## The thickness of a film with (010) faces at which AlGaIn2P4 (Cm) reaches a target mean nearest-neighbour distance

At which thickness of a film with (010) faces does the mean nearest-neighbour distance of AlGaIn2P4 (Cm) reach 2.407 Å, within 0.002 Å? MACE-MPA-0 calculations in MACE 0.3.16 answer this. Only 4, 6, 8 and 10 Å are available as settings for the runs.

We begin with 8 Å. The result is 2.400 Å.
This falls short of the target, and one point cannot tell the direction. A second run at 10 Å gives 2.407 Å.
That is close enough to the target 2.407 Å, and the search ends. It takes two runs in total.